The question is which pressure brings the lattice parameter a of Na3SbAs2Cl2 (Fmm2) to 8.924 Å, within 0.008 Å. Calculations with LDA in CP2K answer it. The available settings are 0, 1.5, 3, 4.5 and 6 GPa. No others can be run.

The first run, at 0 GPa, gives 8.982 Å.

The value so far is too high. It is known that pressure usually shortens the lattice parameters. This points to 3 GPa. The run there gave 8.925 Å.

This is within the tolerance. The search ends.